Runs with r2SCAN in GPAW search for the share of Se replaced by Bi that brings the distance to the site's neighbours of HgCdSe2 (Pmn2_1) to 2.81 Å, within 0.01 Å. Runs are possible only at 0, 6.25, 12.5 and 25 %.

Run one: 25 %, giving 2.92 Å.
Already at an end of the range, the first run gave a value that is too high. That leaves settings on one side only. Next is 12.5 %, which gives 2.83 Å.
Going the same way, the search continues at 6.25 %. Result: 2.81 Å.
Here the search ends, since the result is within the tolerance.

Every run mentioned so far is collected in the following table, first to last.

```
share replaced (%)  mean distance to neighbours (Å)
25                                             2.92
12.5                                           2.83
6.25                                           2.81
```